Which of 11 crystals that contain cadmium has a formation energy of −1.25 eV/atom, within 0.05 eV/atom? We calculate the formation energy one candidate at a time with r2SCAN in GPAW.

For each candidate, we already know the mean nearest-neighbour distance from previous calculations. The table collects these values.

| candidate | structure | mean nearest-neighbour distance (Å) |
|---|---|---|
| Cd4Bi6ICl | C2 | 2.8193 |
| MgCd3O4 | Pm | 2.0821 |
| CdPbSeS | I-4m2 | 2.7409 |
| ZnCd2SeS2 | P3m1 | 2.4804 |
| Mg2ZnCdS4 | Cm | 2.4023 |
| KCdCO3F | P-6m2 | 1.7550 |
| ZnAlCdAgS4 | I-4 | 2.3428 |
| MgCdAg2 | Heusler | 2.8752 |
| Cd2HgTe2S | Imm2 | 2.7085 |
| Zn3CdTe2S2 | P3m1 | 2.4698 |
| K4CdSb2 | R-3m | 3.1786 |

Earlier results for crystals that contain cadmium suggest a rule of thumb. If the mean nearest-neighbour distance is larger, the formation energy is mostly higher as well, and this steers the search. We start with K4CdSb2, which gives −0.56 eV/atom. We need a lower result, so we take CdPbSeS, with a smaller mean nearest-neighbour distance of 2.7409 Å. The calculation gives −0.64 eV/atom. The result is too high. Next comes Mg2ZnCdS4, whose mean nearest-neighbour distance is smaller at 2.4023 Å, and it yields −1.28 eV/atom. This is the crystal we look for, and no further candidates are needed.